**Tuning the density of In8AsP7 (Cm) by biaxial strain in the (010) plane**

We want to find the biaxial strain in the (010) plane at which In8AsP7 (Cm) has a density of 4.948 g/cm³, within 0.009 g/cm³. The runs are done with r2SCAN, using VASP. The calculations are limited to a fixed set of settings, namely -3, -2, -1 and 0 %, and no values in between are available.

The first run, at 0 %, gives 4.819 g/cm³. The value so far is too low. Since stretching a crystal usually lowers its density, the next setting should lie on the side this indicates, and so we take -1 %, which gives 4.884 g/cm³.

A linear estimate from the last two runs puts the target at roughly -2.0 %. The nearest setting is -2 %, which gives 4.946 g/cm³. That meets the tolerance, and we can stop after three runs.

In order of execution, the runs discussed so far are summarised below.

| strain (%) | density (g/cm³) |
|---|---|
| 0 | 4.819 |
| -1 | 4.884 |
| -2 | 4.946 |